The question here is the biaxial strain in the (100) plane at which Fe3Co2 (Fmmm) attains a mean nearest-neighbour distance of 2.4387 Å, within 0.0009 Å, and it is answered by calculations with MEAM in LAMMPS 22 Jul 2025. Runs could be performed at -2, -1, 0, +1 and +2 % and at no other settings.

A first calculation at -1 % gives 2.4350 Å. The value so far was too low. Since stretching a crystal usually moves its atoms apart, the next run moved to +1 %, which gave 2.4446 Å. The last two runs, joined by a straight line, point to about -0.2 %. The closest available setting, 0 %, gives 2.4392 Å. Since this is within the tolerance of the target value, the search was complete after three runs.

Below, each of the runs described in this section is listed in the order in which it was made.

```
strain (%),mean nearest-neighbour distance (Å)
-1,2.4350
1,2.4446
0,2.4392
```